### Share of Se replaced by Te required for a given density in Hf2Sn2Se5S3 (Pm)

At which share of Se replaced by Te does the density of Hf2Sn2Se5S3 (Pm) reach 6.235 g/cm³, within 0.010 g/cm³? This is determined by calculations with PBE+D3(BJ) in VASP. Only the settings 0, 20, 60, 80 and 100 % are available for calculation.

At 0 %, 6.204 g/cm³ is obtained.

With the first value too low and the first setting already at the edge of the range, all remaining candidates lie on one side. The run at 60 % followed, giving 6.397 g/cm³.

The results at 0 % and 60 % bracket the target. 20 %, between them, gives 6.252 g/cm³.

Neither 0 % nor 20 % gives a result within the tolerance, although the target of 6.235 g/cm³ lies between their results and no setting exists between the two. Closest result: 6.252 g/cm³, for 20 %. The target would be reached at about 13 % on a straight line between the two results.